### A target surface energy among films that contain strontium

This search looks through 13 films that contain strontium for a surface energy of 0.869 J/m², within 0.050 J/m². I ran PBEsol calculations in VASP for one candidate after another.

I start from the mean nearest-neighbour distance of the candidates, which earlier calculations have already determined. The values are listed below.

```
candidate        crystal structure    film  mean nearest-neighbour distance (Å)
SrHfRu4Si4(010)               C2/m   8.3 Å                               2.4633
SrSnO2(010)                 P2_1/m   8.9 Å                               2.1375
SrPd2As2(100)               P4/nmm   8.8 Å                               2.6143
Sr2ZrHfO6(100)                I4/m   8.6 Å                               2.1067
SrS(110)                 rock salt   4.2 Å                               2.7863
Sr4As2O(100)                I4/mmm  12.0 Å                               2.7122
SrCd2SbP(11-20)               P3m1   6.8 Å                               2.7368
Sr2ZrHfN4(010)                C2/m   8.3 Å                               2.2374
Sr2CdPt2(100)                 Immm   6.8 Å                               2.8015
NaSrAs(10-10)                P-62m   6.7 Å                               2.9402
BaSrBi(100)                 I4/mmm  10.2 Å                               3.4240
SrNi2Ge2(100)               I4/mmm   6.2 Å                               2.4625
SrLi4N2(110)              I4_1/amd   4.0 Å                               1.9885
```

Among films that contain strontium, earlier results indicate that a larger mean nearest-neighbour distance usually comes with a lower surface energy. This tells me which candidate to try.

I began with Sr2ZrHfO6(100), whose surface energy I calculated as 1.279 J/m².

To bring the value down, I picked SrNi2Ge2(100), with a larger mean nearest-neighbour distance (2.4625 Å), and got 1.185 J/m².

Since the value exceeds the target, I took Sr4As2O(100), whose mean nearest-neighbour distance is larger at 2.7122 Å. The result was 0.805 J/m².

A straight line through the last two results puts the target at a mean nearest-neighbour distance of about 2.6701 Å. Of the remaining candidates, SrPd2As2(100) comes nearest (2.6143 Å), and it gave 0.871 J/m².

This crystal is the one I was looking for.